Pressure as a means of setting the lattice parameter c of H4C9N2O (C2/m)

For H4C9N2O (C2/m), we seek the pressure that yields a lattice parameter c of 3.7516 Å to within 0.0200 Å, by means of rVV10 calculations in the unnamed plane-wave code. No settings other than 0, 2, 4 and 6 GPa were included in the calculations.

The search begins at 2 GPa, where the value is 3.5588 Å. The result to date is too low. It is established that pressure usually shortens the lattice parameters, so the search continues with 0 GPa, for which a value of 3.7390 Å is obtained. The result agrees with 3.7516 Å to within the tolerance, so the search ends here, after two runs in total.